I looked for the share of Ba replaced by Sr at which the formation energy of Ba3ZrTi2O9 (P-3m1) reaches -3.2725 eV/atom, within 0.0009 eV/atom, by calculating it with PBEsol in ABINIT 10.8.3. Only 0, 33.3, 66.7 and 100 % can be used as settings.

The first run, at 100 %, gives -3.2861 eV/atom. The value from the first run, taken at an end of the range, was too low. The settings left to try all lie on the same side of it. Of these, 66.7 % is next, with a result of -3.2750 eV/atom. The last step went in the right direction but not far enough, so I continued to 33.3 %. It gives -3.2720 eV/atom. The value is within the tolerance, so the search was complete after three runs.